## Finding a target volume per atom among crystals that contain indium

Among 15 crystals that contain indium, I searched for a volume per atom of 16.535 Å³ within 0.900 Å³, running optB88-vdW in SIESTA 5.4.2 for one candidate at a time.

Mean atomic mass is available for all candidates beforehand:

| candidate | mean atomic mass (u) |
|---|---|
| In4SbAs3 (P-43m) | 100.7 |
| LiInH2F2 (R3m) | 27.0 |
| Y6ScInN8 (P2/m) | 50.3 |
| InSb (zinc blende) | 118.3 |
| Al2GaInN4 (Pm) | 36.8 |
| In2AsP (P3m1) | 83.9 |
| InAgNCl (R3m) | 68.0 |
| Cs2InAgBr6 (P4/mmm) | 96.8 |
| InPt5P (P4/mmm) | 160.2 |
| InB3N4 (Imm2) | 25.4 |
| In4SbAs3 (P3m1) | 100.7 |
| AlGaIn2O6 (Cm) | 42.2 |
| Ga3InAsN3 (P3m1) | 55.1 |
| InAuNCl (R3m) | 90.3 |
| AlGaInN3 (P3m1) | 42.3 |

For crystals that contain indium, previous results show a trend: higher mean atomic mass, mostly larger volume per atom. The choice of candidates follows it. In4SbAs3 (P3m1) first: 31.682 Å³. That is above target. Next is Al2GaInN4, with a lower mean atomic mass of 36.8 u. Result: 12.264 Å³. From a straight-line estimate the target should lie at a mean atomic mass of about 50.9 u. Next is Y6ScInN8 (50.3 u), giving 14.158 Å³. A straight line through the last two results puts the target at a mean atomic mass of about 67.2 u. The closest remaining candidate is InAgNCl (68.0 u), which gives 18.084 Å³. A linear estimate through the last two runs gives about 61.0 u in mean atomic mass. The closest candidate not yet run is Ga3InAsN3, at 55.1 u. It gives 15.754 Å³. That is close enough to 16.535 Å³ to be within the tolerance, so this crystal is the one sought.